To find the biaxial strain in the (001) plane that brings the in-plane stress of Ag2Se (P2_12_12_1) to −0.37 GPa (within 0.09 GPa), I ran a series of PET-MAD-S 1.6 calculations in UPET. My runs are limited to -1.5, -0.75, +0.75 and +1.5 %, with nothing in between.

At −1.5 % the first calculation gives −0.68 GPa. The current value is too low. I went to −0.75 % because more stretching needs more tensile stress, and that run returned −0.39 GPa. This is close enough to −0.37 GPa, so no further runs were needed.